Which of the crystals of three elements reaches the wanted volume per atom

Among 10 crystals of three elements, the one with a volume per atom of 12.0 Å³, within 0.8 Å³, was sought by calculating one candidate after another with r2SCAN in VASP.

Known values of the mean atomic mass for all candidates are collected in the following table.

| candidate | structure | mean atomic mass (u) |
|---|---|---|
| PtSiPb | half-Heusler | 143.5 |
| Ba3Zr2S7 | I4/mmm | 68.2 |
| AlIn5Sb6 | Cm | 111.0 |
| GaMoO4 | Cmmm | 38.3 |
| ScInN2 | Cmmm | 46.9 |
| In4AsP3 | R-3m | 78.4 |
| Li3NbO4 | I-43m | 22.2 |
| Ti2AlCu | I4/mmm | 46.6 |
| Zn2BiBr | R-3m | 104.9 |
| GaAgTe2 | P-4m2 | 108.2 |

Earlier results for crystals of three elements show that those with a higher mean atomic mass mostly have a larger volume per atom, and this guided the choice of candidates.

1. Starting with Ba3Zr2S7, the calculation yields 26.9 Å³.
2. The value is too high, which points to a crystal with a lower mean atomic mass, and Li3NbO4, whose mean atomic mass is 22.2 u, yields 9.2 Å³.
3. Drawing a straight line through the last two points gives a mean atomic mass of roughly 29.5 u for the target, and the nearest remaining candidate, GaMoO4 (38.3 u), yields 10.5 Å³.
4. From a straight line through the last two results, the target should lie at a mean atomic mass of about 56.9 u. Among the remaining crystals, ScInN2, at 46.9 u, is closest and gives 12.1 Å³.

This crystal meets the target within the tolerance and ends the search.